Goal: a minimum direct gap of 1.341 eV for SnSeS (P3m1), within 0.020 eV, by choice of number of layers. The runs are done with LDA in GPAW 26.7.0. The calculations can be set up for the following settings and no others: 1, 2, 3 and 4 layers.

A first run at 4 layers returns 0.886 eV. The first result, taken at an end of the range, was too low. This leaves only one direction open. Running with 3 layers gives 0.953 eV. The step helped but was too small. At 1 layer the result is 1.328 eV. The result lies within the tolerance, and the target of 1.341 eV is met after three runs.

The following table summarizes every run in the order in which it was performed.

| layers | minimum direct gap (eV) |
|---|---|
| 4 | 0.886 |
| 3 | 0.953 |
| 1 | 1.328 |